This section describes a search among 8 crystals of space group Pmn2_1 that contain arsenic for one whose formation energy equals −0.206 eV/atom, within 0.030 eV/atom. Each candidate is calculated individually with PBEsol in SIESTA 5.4.2.

The mean atomic mass is already known for each candidate and is listed in the following table.

```
candidate   mean atomic mass (u)
Mn2PtRuAs2                 92.64
Ga2InSbAsP                 80.32
Ga2SbAs                    84.03
NaAsF4                     28.98
Ga2AsN                     57.09
Nb2AsP                     72.93
GaNi2As                    65.51
RuAsP                      68.99
```

Previous calculations on crystals of space group Pmn2_1 that contain arsenic show a tendency for the formation energy to be higher when the mean atomic mass is higher. This tendency informs the choice of the next candidate.

The search begins with Nb2AsP. Its formation energy is calculated to be −0.910 eV/atom. Since the result falls short of the target, the next candidate should have a higher mean atomic mass. Mn2PtRuAs2, at 92.64 u, is selected and yields −0.119 eV/atom. On a linear estimate from the last two results, the target corresponds to a mean atomic mass of about 90.47 u. The candidate nearest to this is Ga2SbAs, at 84.03 u, and the calculation gives −0.204 eV/atom. This is the crystal that was sought, and the search concludes here.